Among 8 crystals that contain tantalum, we look for one whose Drude plasma energy lies within 0.100 eV of 8.203 eV. The calculations use VASP at the r2SCAN level, one candidate at a time. Structural relaxation was carried out separately, using PBEsol, before the properties were calculated.

The Fermi velocity of each candidate is known from earlier calculations and is listed below.

```
candidate  structure  mean Fermi velocity (×10⁵ m/s)
TaVC2          P-6m2                             4.7
TaNbMo2      Heusler                             8.3
TaVSi2         P-6m2                             3.4
TaNbSi2      Heusler                             5.0
TiTaCN        P4/mmm                             8.3
TaW        CsCl type                             7.1
ZrTaCN        P4/mmm                             9.3
TaAl2         I4/mmm                             5.3
```

In earlier results for crystals that contain tantalum, crystals whose Fermi velocity is higher mostly have a Drude plasma energy that is higher as well. This trend steers the search.

The calculation for TaAl2, the first candidate, yields a Drude plasma energy of 6.345 eV.

The last result is short of the target, so the search moves to TaNbMo2, which has a higher Fermi velocity (8.3 ×10⁵ m/s). It returns 8.290 eV.

This is the crystal the search was looking for, so it ends here.